The question is at which thickness of a film with (10-10) faces the minimum direct gap of CdTe (wurtzite) comes to 1.37 eV, within 0.03 eV. It is settled by revPBE calculations run in PySCF 2.15.1. Geometries come from an earlier relaxation with PBE. The settings open to us are limited to 4, 8.1, 12.1 and 16.2 Å.

Run one is at 4 Å and gives 1.92 eV.

The first run used an extreme setting and gave a value that is too high, so only settings on one side remain. Next is 8.1 Å, which gives 1.55 eV.

The last change moved toward the target without reaching it, so 12.1 Å is next and gives 1.36 eV.

Target reached within the tolerance after three runs, so no further runs are needed.